The study seeks the biaxial strain in the (100) plane at which LiTiV2O6 (Cm) has a density of 4.131 g/cm³, within 0.008 g/cm³. We run PBEsol in VASP 6.6.1 to find it. Runs are available at -2.4, -1.6, -0.8 and 0 % and at no other setting.

The first run, at 0 %, gives 4.069 g/cm³. With the value too low, the study turns to the side that the physics favours, because stretching a crystal usually lowers its density. It runs -0.8 % and obtains 4.108 g/cm³. Drawing a straight line through the last two results places the target near -1.27 %. We take -1.6 %, the nearest setting we can use, and obtain 4.149 g/cm³. Between -1.6 % and -0.8 %, two adjacent settings, the result passes through 4.131 g/cm³. Neither setting comes within the tolerance, and the search ends here. -1.6 % lies closest with 4.149 g/cm³. A straight line through both results meets the target at about -1.25 %.